We sought, among 9 crystals that contain lanthanum, a crystal with a density of states near the Fermi level of 0.21 states/eV per atom to within 0.02 states/eV per atom. Candidates were calculated one after another with PBE using CP2K 2026.2. All structures used here were relaxed beforehand with r2SCAN.

The known values of the mean atomic mass for the candidates are given in the following table.

```
candidate	mean atomic mass (u)
LaIn2 (Imma)	123
LaZn2 (Imma)	90
LaPd2Ge2 (I4/mmm)	99
NaLaHfNbO6 (F-43m)	53
LaAg2 (Imma)	118
LaGe2 (I4/mmm)	95
LaGa2Pd2 (I4/mmm)	98
LaC2 (I4/mmm)	54
LaY (P3m1)	114
```

For crystals that contain lanthanum, earlier results indicate that the density of states near the Fermi level is mostly higher where the mean atomic mass is higher. The search made use of this relation.

We began with LaAg2, for which the density of states near the Fermi level is 0.81 states/eV per atom.

As the result exceeds the target, we turned to a crystal with a lower mean atomic mass, namely LaZn2 (90 u), which yields 0.81 states/eV per atom.

Since the result is too high, NaLaHfNbO6, whose mean atomic mass is lower at 53 u, was calculated next, giving 0.22 states/eV per atom.

This agrees with the target of 0.21 states/eV per atom within the tolerance, so this crystal is the one sought, identified after three runs.